A crystal with a prescribed elastic constant C12 from among crystals that contain vanadium

Among 9 crystals that contain vanadium, I looked for one with an elastic constant C12 of 78.03 GPa within 4.00 GPa, calculating the elastic constant C12 with PET-OMat-S in UPET for one candidate at a time.

Earlier calculations provide the volume per atom for each of the candidates. These values are collected in the table below.

```
candidate  structure  volume per atom (Å³)
VGe2B            R3m                14.194
VMoB4          P-6m2                 8.802
VGaGeC           R3m                15.678
ZrTi4V2N7        R3m                 9.722
TiTaVC3         P3m1                10.168
Zr2VN3         P-3m1                11.071
NaVSO2        P4/mmm                13.723
Ti4V2CN        P-3m1                13.146
HfV2CN2       I4/mmm                10.177
```

Among crystals that contain vanadium, a larger volume per atom has in earlier calculations mostly gone together with a lower elastic constant C12, and I relied on this to choose the next candidate. I began with Zr2VN3 and found an elastic constant C12 of 144.80 GPa. That is too high. Moving to a larger volume per atom, I calculated VGaGeC, whose volume per atom is 15.678 Å³, and found 77.88 GPa. At 77.88 GPa, the 78.03 GPa target is met by VGaGeC. In all, the search required two runs.